We want the pressure at which NbP (I4_1md) has a density of 6.700 g/cm³. A tolerance of 0.010 g/cm³ is allowed. The runs use PBEsol in VASP 6.6.1. Runs are possible only at 0, 2.5, 5 and 7.5 GPa.

We start at 0 GPa. The result is 6.620 g/cm³. So far the value is too low. Physics helps here: pressure raises the density. The next run therefore uses 2.5 GPa and gives 6.703 g/cm³. The result lies within the tolerance, so the search is over. An exact value of 6.700 g/cm³ would need about 2.41 GPa, by interpolation between the runs.